We look for the biaxial strain in the (0001) plane at which LiCuS (P6_3/mmc) has a density of 3.687 g/cm³. A difference of 0.007 g/cm³ is allowed. The runs use PBE in the unnamed code. The choice is limited to 0, +1, +2 and +3 %. A run at a setting in between is not possible.

Our first calculation is at 0 %. It yields 3.744 g/cm³. So far the result is too high. Because stretching a crystal usually lowers its density, the next setting is +2 %. It gives 3.667 g/cm³. The target lies between the results at 0 % and +2 %. So we try +1 %, which lies between them. It gives 3.704 g/cm³. We end with the pair +1 % and +2 %. They are neighbours, and their results lie on either side of 3.687 g/cm³. Neither is within the tolerance. The closer one is +1 %, at 3.704 g/cm³. Along a straight line between the two results, the target would be reached at about +1.5 %.

The next table gives every run from this text, from first to last.

```
strain (%)	density (g/cm³)
0	3.744
2	3.667
1	3.704
```